Finding the pressure that gives Ca3PbO (Pm-3m) a chosen maximum zone-centre phonon frequency without LO shift

I tried to determine the pressure at which Ca3PbO (Pm-3m) reaches a maximum zone-centre phonon frequency without LO shift of 295 cm⁻¹, allowing a deviation of 1 cm⁻¹. All runs were done with PBE in VASP. Only 0, 1, 2 and 3 GPa could be used as settings in my runs.

For a starting point I chose 0 GPa. This gave 268 cm⁻¹.

I began with the extreme setting, but the value it gave was too low. All remaining settings lay on one side of it. With 1 GPa I obtained 276 cm⁻¹.

From a linear estimate based on the last two runs, the target should be at about 3.4 GPa. I ran the closest available setting, 3 GPa, and got 295 cm⁻¹.

The result is within the tolerance, which ended the search after three runs.